## Looking for the biaxial strain in the (0001) plane that gives Rh3Pb2S2 (R-3m) the wanted density of states near the Fermi level

We want the density of states near the Fermi level of Rh3Pb2S2 (R-3m) at 0.49 states/eV per atom, within 0.01 states/eV per atom, and need the biaxial strain in the (0001) plane that gets us there. Method: r2SCAN, program: VASP. The available settings are limited to -1.6, -0.8, 0, +0.8 and +1.6 %, and the answer must be sought among these.

The first run, at 0 %, gives 0.53 states/eV per atom. Above target. A second run at -0.8 % should show the direction. It gives 0.49 states/eV per atom. That is within the tolerance, so the search stops here after two runs.